## Finding the share of Fe replaced by Co at which FeNiB (Fmmm) reaches a given volume per atom

In this exercise, the share of Fe replaced by Co is varied until the volume per atom of FeNiB (Fmmm) equals 8.696 Å³ within 0.008 Å³. The values are calculated with PET-OMat-S using UPET 0.3.1. Only the settings 0, 25, 50, 75 and 100 % may be used for runs. Intermediate values are not accessible.

The first run, at 25 %, gives 8.774 Å³. This value is too high. One run alone cannot show which way to go, so we next calculate at 50 %, with the result 8.749 Å³.

The change was in the right sense but too small. The next run is therefore made further on, at 100 %, and gives 8.646 Å³. From a linear estimate based on the last two runs, the target should be reached at about 76 %. The run at 75 %, the nearest possible setting, gives 8.697 Å³. This value is close enough to 8.696 Å³, and the search is complete after four runs.

For reference, the table below lists every run described above, in the order in which it was made.

```
share replaced (%)  volume per atom (Å³)
25                                 8.774
50                                 8.749
100                                8.646
75                                 8.697
```